We look for a crystal among 8 crystals of space group P31m that contain selenium with a Young's modulus of 41.31 GPa, to within 1.00 GPa. Each candidate is calculated separately, using PET-OMat-S+D3(BJ) in UPET. Earlier calculations have already provided the formation energy of these candidates. They are listed here.

```
candidate      formation energy (eV/atom)
Ga6In6Te5SeS6                     -0.4004
Hf3Se5S                           -1.4005
Mg3Zn3Te5Se                       -0.6125
Cd6Te2SeS3                        -0.5209
Hf3SeS5                           -1.6450
Al5GaIn6Se6S6                     -0.6169
Ga6In6TeSe5S6                     -0.5193
Ga2In2TeSeS2                      -0.4606
```

Among crystals of space group P31m that contain selenium, a higher formation energy has mostly gone with a lower Young's modulus in earlier results, and the search uses this to choose the next candidate.

Our first calculation, for Ga6In6Te5SeS6, gives a Young's modulus of 33.66 GPa.

That is too low, so the next candidate has a lower formation energy: Al5GaIn6Se6S6, with -0.6169 eV/atom. It gives 44.84 GPa.

A straight line through the last two results puts the target at a formation energy of about -0.5485 eV/atom. Of the candidates left, Cd6Te2SeS3 comes nearest (-0.5209 eV/atom), and it gives 32.90 GPa.

A linear estimate based on the last two results points to a formation energy of about -0.5885 eV/atom. The nearest candidate still available is Mg3Zn3Te5Se, with -0.6125 eV/atom. It gives 40.64 GPa.

This crystal therefore meets the target of 41.31 GPa, and the search is complete after four runs.